# Search among crystals of two elements for a wanted Fermi velocity

This search went through 10 crystals of two elements to find one with a Fermi velocity of 14.3 ×10⁵ m/s, within 0.4 ×10⁵ m/s, with the Fermi velocity obtained for each candidate in turn from PBE calculations in Quantum ESPRESSO.

The table below gives the mean nearest-neighbour distance for each candidate, taken from calculations made earlier.

```
candidate         mean nearest-neighbour distance (Å)
BAs (NiAs type)                                2.3290
NbMo (CsCl type)                               2.7942
AlP (rock salt)                                2.5365
AsS (rock salt)                                2.6806
AlGa (R-3m)                                    2.8830
TeSe (P4/mmm)                                  3.0147
TiC (WC type)                                  2.2144
Al3Cu (R-3m)                                   2.6643
NbCo (CsCl type)                               2.6673
AuPt (P4/mmm)                                  2.8399
```

Among crystals of two elements, earlier results indicated that the Fermi velocity was mostly higher where the mean nearest-neighbour distance was larger. The search was guided by this.

First, AuPt was calculated, giving a Fermi velocity of 4.8 ×10⁵ m/s. The result was below the target, and we moved to a larger mean nearest-neighbour distance with TeSe (3.0147 Å), which gave 14.2 ×10⁵ m/s. This crystal met the requirement, and no further candidates were checked.